Task: among 15 crystals of space group Pm-3m, identify one whose lattice thermal conductivity at 300 K is 10.05 W/(m K) to within 0.50 W/(m K). The lattice thermal conductivity at 300 K is obtained with PBEsol calculations in VASP, one crystal at a time. We begin with the transverse speed of sound of each candidate, known from earlier calculations.

```
candidate  transverse speed of sound (km/s)
K3TeF                                   2.2
Li8SeS3                                 3.9
SrCa3O4                                 4.3
CaMg3O4                                 5.5
Mg3ZnO4                                 5.0
Ca3AsCl3                                3.2
Ca3PCl3                                 3.5
Mg4Se3S                                 3.5
Ca3BiN                                  3.2
Li8Se3S                                 3.3
CaMg3S4                                 4.3
K3IO                                    2.2
Na8Se3S                                 2.5
Sr3BiN                                  2.6
Na8SeS3                                 2.9
```

Earlier results suggest that, for crystals of space group Pm-3m, a higher transverse speed of sound usually comes with a higher lattice thermal conductivity at 300 K, so we choose accordingly.

The first candidate is Mg3ZnO4. Its lattice thermal conductivity at 300 K comes out at 22.41 W/(m K).

Above target, so the next candidate has a lower transverse speed of sound. This is Na8SeS3, at 2.9 km/s, giving 3.47 W/(m K).

Since the value falls short of the target, we choose a higher transverse speed of sound: Li8SeS3 (3.9 km/s), which gives 7.87 W/(m K).

The result is too low, so a crystal with a higher transverse speed of sound comes next: SrCa3O4, with a transverse speed of sound of 4.3 km/s. It gives 9.87 W/(m K).

This crystal therefore meets the requirement, which ends the search.